At which biaxial strain in its plane does the mean nearest-neighbour distance of PtSnSe2S2 (single layer) reach 2.5134 Å, within 0.0020 Å? We answer this with MACE-MPA-0+D3(BJ) calculations in MACE. The setting must come from the list 0, +1.5, +3 and +4.5 %, as these are the only values at which a run is possible.

A first calculation at 0 % returns 2.4781 Å. The value so far is too low. Since stretching a crystal usually moves its atoms apart, the next run moves to +1.5 %, which gives 2.4888 Å. A linear estimate from the last two runs places the target near +4.9 %. We run at +4.5 %, the closest available setting, and obtain 2.5126 Å. The value falls within the tolerance, which concludes the search.